The question is at which biaxial strain in the (11-20) plane the mean nearest-neighbour distance of Al2AsP (P3m1) reaches 2.383 Å, within 0.003 Å. I answer it with SevenNet-0 calculations in SevenNet. For this check, calculations are possible at -4.5, -3, -1.5 and 0 % only, and I cannot add intermediate settings.

Starting point: 0 %, with a result of 2.408 Å. The value so far is too high. Since stretching a crystal usually moves its atoms apart, I moved to −3 %, which gave 2.373 Å.

From the last two runs, a linear estimate points to about −2.1 %, so I chose −1.5 % as the nearest available setting. It gives 2.389 Å. Conclusion: no available setting gives 2.383 Å within tolerance. The results for −3 % and −1.5 %, which sit next to each other, fall on either side of it. −1.5 % comes closest with 2.389 Å. Interpolating linearly between the two, I expect the target at about −2.1 %.